Among 9 crystals with the rock-salt structure, the aim was to find one with a Fermi velocity of 8.6 ×10⁵ m/s within 0.2 ×10⁵ m/s. The Fermi velocity was calculated for one candidate at a time with PBEsol in SIESTA 5.4.2.

For each candidate, the volume per atom was already available from earlier calculations and is listed here.

```
candidate  volume per atom (Å³)
BiS                       25.71
GaSb                      23.59
NiBi                      19.60
GaP                       16.78
GaAs                      19.07
ScS                       17.11
PdTe                      21.07
SiC                        8.31
GaBi                      26.00
```

The choice was guided by earlier results for crystals with the rock-salt structure, in which a larger volume per atom mostly went with a higher Fermi velocity.

The first candidate was GaSb, for which the Fermi velocity came out as 11.7 ×10⁵ m/s. The next candidate, GaP, was chosen for its smaller volume per atom of 16.78 Å³, because the previous value was too high. It gave 8.5 ×10⁵ m/s. This crystal met the requirement, and the search ended after two runs.